Question: which of 10 crystals of space group I-4 reaches a Debye temperature of 252.2 K, within 6.0 K? Candidates are taken one by one and calculated with PBEsol in VASP.

From previous calculations, the volumes per atom of the candidates are:

```
candidate   volume per atom (Å³)
In2CdTe4                   34.51
Al2CuAuSe4                 22.55
Al2CdTe4                   31.74
LiGaHg2Te4                 31.60
Mg2SiSnAs4                 25.43
BaSrW2O8                   15.61
BPO4                       10.69
SnSiO4                     17.87
Al2CdS4                    22.10
Ga2CdTe4                   31.38
```

The choice is guided by a trend seen earlier for crystals of space group I-4. Those with a larger volume per atom mostly show a lower Debye temperature.

1. The first candidate is BaSrW2O8, with a Debye temperature of 279.7 K.
2. Since the value lies above the target, we take SnSiO4, whose volume per atom is larger at 17.87 Å³. Its result is 248.8 K.

That matches the target 252.2 K within the tolerance, and the search ends after two runs.